Finding the share of In replaced by Sc that gives LaInO3 (Pnma) its target formation energy

This memo tracks a search: for LaInO3 (Pnma), what share of In replaced by Sc brings the formation energy to -3.37 eV/atom within 0.05 eV/atom? Each run uses PBEsol in VASP 6.6.1. We can run the calculations at 0, 25, 50, 75 and 100 % and at no other settings.

First up is 0 %, giving -2.62 eV/atom. Run one was already at the end of the range, and the value was too high. That leaves one direction to go, so the next run used 25 %. Result: -2.87 eV/atom.

A linear estimate from the last two points puts the target near 75 %, so we run the closest setting, 75 %, and get -3.39 eV/atom. That is inside the tolerance, so the search stops here after three runs.